We look for the strain along [110] under uniaxial stress that gives TiAl3 (I4/mmm) a maximum zone-centre phonon frequency without LO shift of 376 cm⁻¹, to within 2 cm⁻¹, using PBE in VASP 6.6.1. The only settings we can calculate are -2.4, -1.6, -0.8 and 0 %.

Starting point 0 %. Result: 342 cm⁻¹. The first run sits at an end of the available settings and comes out too low. That leaves settings on one side only. Next is -0.8 %, which gives 353 cm⁻¹. From the last two runs a straight line gives roughly -2.47 %. We take -2.4 % as the nearest setting. Result: 377 cm⁻¹. The value is close enough to 376 cm⁻¹, so the search closes after three runs.

Here are the runs from this entry, in the order they ran.

<table>
<tr><th>strain (%)</th><th>max. phonon at Γ, no LO shift (cm⁻¹)</th></tr>
<tr><td>0</td><td>342</td></tr>
<tr><td>-0.8</td><td>353</td></tr>
<tr><td>-2.4</td><td>377</td></tr>
</table>